### CaCN2 (R-3m): the biaxial strain in the (0001) plane needed for a target mean nearest-neighbour distance

The aim is the biaxial strain in the (0001) plane at which the mean nearest-neighbour distance of CaCN2 (R-3m) comes to 1.5574 Å, within 0.0004 Å. The runs use PBE in SIESTA 5.4.2. Calculations are available only at -0.8, 0, +0.8 and +1.6 %.

A first calculation at 0 % returns 1.5602 Å. It is known that stretching a crystal usually moves its atoms apart. The value so far is too high, so the search continues with −0.8 %, which yields 1.5574 Å. That result meets the target of 1.5574 Å within the tolerance. The search stops after two runs.